The question is which strain along [0001] under uniaxial stress gives Si3N4 (P6_3/m) a band gap of 4.18 eV, allowing 0.02 eV. It is settled by PBEsol calculations in GPAW. Calculations are available only at the following settings: -1.5, -1, -0.5 and 0 %.

At −1.5 %, the starting point, the result is 4.37 eV. Too high a value at the very first setting, which lies at one end of the range, leaves settings on one side only. Of these, −1 % is tried next and gives 4.36 eV. The direction was right but the step too small. At −0.5 %, further on, the result is 4.25 eV. The last two runs, joined by a straight line, point to roughly −0.18 %. 0 % is the closest setting available and yields 4.14 eV. Settings −0.5 % and 0 % sit next to each other, and their results enclose 4.18 eV without either falling within the tolerance. Closest is 0 %, giving 4.14 eV. A linear estimate puts the target at about −0.18 %.